Which of the crystals that contain sodium has the desired band gap?

One at a time, 10 crystals that contain sodium are examined with PW91 in VASP to find a crystal whose band gap comes to 2.75 eV, within 0.10 eV. The geometries were not optimised in these calculations but taken from an earlier relaxation with PBEsol.

The mean atomic mass is already known for each candidate and is listed in the following table.

| candidate | mean atomic mass (u) |
|---|---|
| NaNbO3 (R3c) | 32.78 |
| NaScZn4As4 (P2/m) | 62.92 |
| NaS (P-62m) | 27.52 |
| NaLiBi2O6 (R3) | 54.39 |
| Na8Ti3SnO12 (C2) | 26.59 |
| Na2SnO3 (C2/c) | 35.45 |
| NaS (P6_3/mmc) | 27.52 |
| Na2TaNbO6 (R-3) | 41.58 |
| Na2Li3F5 (I4/mmm) | 16.18 |
| NaSr6LiIr2O12 (R32) | 51.46 |

Earlier results for crystals that contain sodium show that those with a higher mean atomic mass mostly have a smaller band gap, and this guides the choice among the candidates.

1. Calculated first, Na2Li3F5 has a band gap of 7.09 eV.
2. The last result lies above the target, which points to a crystal with a higher mean atomic mass. NaSr6LiIr2O12, at 51.46 u, produces 0.00 eV.
3. A linear estimate from the last two results gives a mean atomic mass of about 37.78 u. Na2SnO3 is nearest among those left. Its mean atomic mass is 35.45 u, and it gives 2.77 eV.

With this value close to 2.75 eV, the search has found its crystal after three runs.